Finding the biaxial strain in the (001) plane at which WMo3O12 (Pm) reaches a target band gap

The exercise asked at which biaxial strain in the (001) plane the band gap of WMo3O12 (Pm) reached 2.74 eV, within 0.01 eV. Calculations with HSE06@PBE in GPAW were used to answer it. The structures used here had first been relaxed with a different method, rev-vdW-DF2. Calculations were limited to the settings -1.5, -1, -0.5 and 0 %.

The search started with a run at 0 %, which gave 2.92 eV.

With the first run at the end of the available range and its result too high, every remaining candidate lay on one side. We took -0.5 % next and obtained 2.83 eV.

Drawing a straight line through the last two results, we estimated the target at about -1.00 %. We ran at -1 %, the nearest available setting, and obtained 2.74 eV.

The value was within the tolerance of the target, which ended the search.